The aim is to find which of 9 crystals of space group Amm2 has a density of states near the Fermi level of 0.149 states/eV per atom, within 0.008 states/eV per atom. The density of states near the Fermi level is calculated with PBE+D3(BJ) in the unnamed plane-wave code, one candidate at a time. Earlier calculations give the mean nearest-neighbour distance of each candidate, as listed in the following table.

| candidate | mean nearest-neighbour distance (Å) |
|---|---|
| NaAlTe2 | 2.7614 |
| CaHgH3F | 2.0153 |
| SrHfTe6 | 3.0626 |
| LaNdTe6 | 3.1456 |
| AlCuTe2 | 2.6754 |
| KAlTe2 | 2.8370 |
| BaZrTe6 | 3.0846 |
| LaTbTe6 | 3.1287 |
| AlAgTe2 | 2.7678 |

Among crystals of space group Amm2, a larger mean nearest-neighbour distance has mostly gone with a higher density of states near the Fermi level in earlier results, and the search makes use of this.

For the first candidate, LaTbTe6, the calculated density of states near the Fermi level is 0.643 states/eV per atom. The result lies above the target, so the search turns to CaHgH3F, whose mean nearest-neighbour distance of 2.0153 Å is smaller. Its calculated value is 0.147 states/eV per atom. This crystal meets the target of 0.149 states/eV per atom within the tolerance, and the search ends after two runs.